The task is to determine the biaxial strain in the (100) plane that brings the net spin moment per atom of MnGaGe (P4/nmm) to 0.63 μB ± 0.01 μB, by calculations with PBE in VASP 6.6.1. No setting other than -1, -0.5, +0.5 and +1 % is available for a run.

The first run, at +1 %, gives 0.71 μB.

A value too high at the extreme setting leaves settings on one side only. Of these, +0.5 % comes next. Its result is 0.69 μB.

A straight line through the last two runs reaches the target at about -1.00 %. The nearest available setting is -1 %, which gives 0.61 μB.

The last two runs, joined by a straight line, meet the target near -0.62 %. Of the available settings, -0.5 % is closest. It gives 0.63 μB.

This is within the tolerance, and the search ends.